Which of 13 crystals of three elements has a volume per atom of 11.2 Å³, within 0.6 Å³? The volume per atom is calculated with r2SCAN in VASP, one candidate at a time.

Already known for all candidates is the mean atomic mass:

```
candidate         structure  mean atomic mass (u)
Li5Cl2F3               R-3m                  16.3
CoPt2Si6              P-3m1                  68.6
CaLiH3     cubic perovskite                  10.0
Sn4Se3S               Pm-3m                  93.0
CuBi2O6            P4_2/mnm                  64.2
Mn3GaCo4             P4/mmm                  58.8
CaZnF4               P4/mmm                  30.2
Al4As3N               Pm-3m                  43.3
GeSnO4                 Pnc2                  42.6
Sc5Al2As7              C2/m                  57.4
ScInN2               P4/mmm                  46.9
RbLiS                P4/nmm                  41.5
InAlSb2                 R3m                  96.3
```

In earlier results for crystals of three elements, the volume per atom is mostly larger where the mean atomic mass is higher. Candidates are chosen accordingly. Al4As3N comes first and gives 15.9 Å³. The result is too high, so Li5Cl2F3 follows, with a lower mean atomic mass of 16.3 u. It yields 11.2 Å³. The result is within the tolerance, and this crystal is the one sought.